### Locating a desired value of effective hole mass among crystals of space group P-3m1

The question is which of 8 crystals of space group P-3m1 has an effective hole mass of 1.163 mₑ, within 0.020 mₑ. The effective hole mass is calculated with PBEsol in VASP, one candidate at a time. The crystal structures used in these calculations had previously been relaxed with PBE. For each candidate, the band gap had already been calculated. These values are as follows.

```
candidate   band gap (eV)
MgSnPb4Te6           0.57
Na3ICl2              2.84
CsAg3O2              1.35
Y2GaN3               0.90
KAg3O2               1.21
Ba3ZrSn2O9           2.36
YScAl2O6             3.68
RbAg3O2              1.26
```

In earlier results for crystals of space group P-3m1, the band gap and the effective hole mass mostly rise together, and this relation guided which candidate came next.

Starting with Y2GaN3, the calculation gives an effective hole mass of 0.517 mₑ.

The value being too low, the search turns to Na3ICl2, which has a larger band gap (2.84 eV). Its calculated value is 0.761 mₑ.

This is too low, so a crystal with a larger band gap is taken next: YScAl2O6, with a band gap of 3.68 eV. It gives 1.166 mₑ.

Its result meets the target of 1.163 mₑ within the tolerance, which identifies it as the crystal sought.